AlInBi2 (P-4m2): finding the right biaxial strain in the (001) plane for a target density

Here's the question. At what biaxial strain in the (001) plane does the density of AlInBi2 (P-4m2) reach 6.27 g/cm³, within 0.01 g/cm³? We answer it with PBE calculations in VASP 6.6.1. The choices are 0, +0.8, +1.6 and +2.4 %. Those are the only settings we can run.

We start at 0 %. That gives 6.35 g/cm³. So far the value is too high. We know that stretching a crystal usually lowers its density. So the next setting is +1.6 %. It gives 6.26 g/cm³. That is close enough to 6.27 g/cm³. The search is done after two runs.